The task is to find which of 12 crystals of space group P31m that contain sulfur has a lattice parameter a of 7.0039 Å, within 0.0500 Å. The lattice parameter a is calculated with PET-OMAD-S in UPET, one candidate at a time. The mean atomic mass is already known for all candidates. It is listed in the following table.

<table>
<tr><th>candidate</th><th>mean atomic mass (u)</th></tr>
<tr><td>Mg2Zn3SnSe3S3</td><td>58.0</td></tr>
<tr><td>Zn6TeS5</td><td>56.7</td></tr>
<tr><td>MgZn5Te3S3</td><td>69.2</td></tr>
<tr><td>Zn2CdHg3Se3S3</td><td>98.2</td></tr>
<tr><td>Cd3Hg3TeSe2S3</td><td>110.1</td></tr>
<tr><td>Cd6TeSe2S3</td><td>88.0</td></tr>
<tr><td>Al2GaAg3S6</td><td>53.3</td></tr>
<tr><td>AlGa2Ag3S6</td><td>56.9</td></tr>
<tr><td>Na6S5O</td><td>26.2</td></tr>
<tr><td>Cd6SeS5</td><td>76.1</td></tr>
<tr><td>Mg2Zn3CdSe3S3</td><td>57.5</td></tr>
<tr><td>Zn6Te2SeS3</td><td>68.6</td></tr>
</table>

Within crystals of space group P31m that contain sulfur, earlier results show a higher mean atomic mass mostly paired with a larger lattice parameter a, and this is what guides the choice here.

We begin with Zn6Te2SeS3 and obtain 6.8919 Å.

The result lies below the target. We therefore turn to a crystal with a higher mean atomic mass, namely Cd6SeS5 (76.1 u), and obtain 7.1957 Å.

A straight line through the last two points meets the target at a mean atomic mass of about 71.4 u. The nearest candidate left, MgZn5Te3S3 with 69.2 u, gives 7.0363 Å.

This crystal satisfies the search, which ends here after three runs.